Which of 13 films that contain tungsten has a surface energy of 2.800 J/m², within 0.040 J/m²? I calculate the surface energy with EAM in LAMMPS 22 Jul 2025, one candidate at a time.

Earlier calculations give the mean nearest-neighbour distance for each candidate, as listed here.

```
candidate	crystal structure	film	mean nearest-neighbour distance (Å)
TiW4(100)	C2/m	6.4 Å	2.71
W3Mo2(010)	Fmmm	6.7 Å	2.72
TaWMo(010)	Amm2	4.5 Å	2.72
ReW4(100)	C2/m	6.5 Å	2.66
TaW2Mo3(010)	Cmm2	4.5 Å	2.70
TiW2(100)	Fmmm	7.8 Å	2.71
W2Mo(001)	I4/mmm	9.5 Å	2.72
Ta2WMo(010)	Immm	4.6 Å	2.72
W5Mo2(001)	C2/m	10.5 Å	2.69
WMo3(0001)	R-3m	4.6 Å	2.61
TaW(010)	Cmmm	13.9 Å	2.77
Ta2W2Mo(010)	Fmm2	9.1 Å	2.75
TaWMo2(110)	Heusler	9.0 Å	2.72
```

To pick candidates, I rely on what earlier results show for films that contain tungsten: those with a larger mean nearest-neighbour distance mostly have a lower surface energy. My first calculation is for TaW(010), which gives 2.262 J/m². The result is below the target. I therefore choose W3Mo2(010), with a smaller mean nearest-neighbour distance of 2.72 Å, and get 2.405 J/m². Since the value is too low, I move to W5Mo2(001), whose mean nearest-neighbour distance is smaller at 2.69 Å. The result is 2.711 J/m². Too low. The next candidate should have a smaller mean nearest-neighbour distance, so I pick ReW4(100) (2.66 Å), which gives 2.927 J/m². At this point I have to report that the search found nothing. From the rule I followed and the results collected, the mean nearest-neighbour distance of the wanted crystal should lie between 2.66 Å and 2.69 Å. No candidate still on my list has a mean nearest-neighbour distance in that range. For comparison, the closest result was W5Mo2(001)'s, 2.711 J/m².